The target is a volume per atom of 11.621 Å³ for Co2NiRh (Pmm2), with a tolerance of 0.020 Å³. The setting to be varied is the strain along [010] under uniaxial stress. All runs use PET-OMat-S in UPET. Calculations are available only at the following settings: -2.4, -1.2, 0, +1.2 and +2.4 %.

The search starts at 0 %, which gives 11.802 Å³.

So far the result is too high. It is known that stretching a crystal usually gives it more volume. The search therefore moves to -2.4 %. The value there is 11.632 Å³. That value falls within the tolerance, and the search stops here.